## The biaxial strain in the (001) plane needed for a given mean nearest-neighbour distance of Sr2HfRuO6 (P4/mmm)

For Sr2HfRuO6 (P4/mmm), the question is which biaxial strain in the (001) plane gives a mean nearest-neighbour distance of 2.173 Å, with a tolerance of 0.003 Å. The runs use MACE-MPA-0 in MACE. Calculations are available only at -3.6, -2.4, -1.2 and 0 %.

At 0 %, the first calculation gives 2.190 Å.

So far the value is too high. It is known that stretching a crystal usually moves its atoms apart, and this points to -1.2 % as the next setting. The calculation there gives 2.174 Å.

The result is within the tolerance, and with that the search is complete after two runs.